## Finding the biaxial strain in the (100) plane that gives Sr2WO4 (I4/mmm) a chosen mean nearest-neighbour distance

For Sr2WO4 (I4/mmm), we searched for the biaxial strain in the (100) plane at which the mean nearest-neighbour distance equals 2.157 Å to within 0.002 Å, using vdW-DF3-opt2 as implemented in Quantum ESPRESSO. Only the settings 0, +1, +2 and +3 % are accessible in these calculations.

Starting at 0 %, we obtain 2.131 Å. At this point the value is too low. It is known that stretching a crystal usually moves its atoms apart. Following this, we chose +1 %, which gives 2.143 Å.

Fitting a straight line to the last two points gives an estimate of about +2.2 %. The next run is at the nearest available setting, +2 %, and gives 2.156 Å. This is within the tolerance of the target, and the search ends here.